**Effective electron mass among crystals of space group C2/m that contain nitrogen**

This entry seeks, among 10 crystals of space group C2/m that contain nitrogen, one with an effective electron mass of 0.51 mₑ, within 0.02 mₑ. The effective electron mass is calculated for one candidate at a time with r2SCAN in the unnamed code.

Known values of the band gap from earlier calculations are collected for all candidates here.

\begin{tabular}{lr}
\hline
candidate & band gap (eV) \\
\hline
Sc2AlIn2N5 & 2.0 \\
YSc2In2N5 & 1.8 \\
YAl4N5 & 2.3 \\
Y2Sc2InN5 & 1.2 \\
Sc2Ga2InN5 & 2.4 \\
YGa4N5 & 1.9 \\
YIn4N5 & 0.8 \\
Sc2AlN3 & 0.9 \\
YAlN2 & 0.9 \\
Sc4AlN5 & 0.6 \\
\hline
\end{tabular}

In earlier results for crystals of space group C2/m that contain nitrogen, crystals whose band gap is larger mostly had a larger effective electron mass. The search follows this rule within the family.

A first calculation, for Sc4AlN5, yields 0.30 mₑ. With the result too low, Y2Sc2InN5 is chosen for its larger band gap of 1.2 eV. It returns 0.37 mₑ. A straight line through the last two results puts the target at a band gap of about 2.4 eV. Of the remaining candidates, Sc2Ga2InN5 comes nearest (2.4 eV) and gives 0.59 mₑ. Joining the two latest results by a straight line points to a band gap of roughly 2.0 eV. Sc2AlIn2N5, with 2.0 eV, is nearest among those left and yields 0.55 mₑ. From a linear estimate the target lies near a band gap of 1.6 eV. Among the candidates left, YSc2In2N5 at 1.8 eV is closest. It returns 0.52 mₑ. The search ends here, since this crystal meets the target of 0.51 mₑ.